**Finding the biaxial strain in the (0001) plane that gives GaInSbP (P3m1) the wanted volume per atom**

Using PBEsol in VASP 6.6.1, I search for the biaxial strain in the (0001) plane at which the volume per atom of GaInSbP (P3m1) equals 25.9 Å³, within 0.1 Å³. For this question, I am limited to -2.4, -1.2, 0, +1.2 and +2.4 %.

At 0 % the calculation gives 26.9 Å³. My result is too high at this point. Since stretching a crystal usually gives it more volume, the next setting should be -1.2 %. It gives 26.4 Å³. A straight line through the last two runs reaches the target at about -2.4 %. The nearest setting available is -2.4 %, which gives 25.9 Å³. This is within the tolerance, so the search ends here.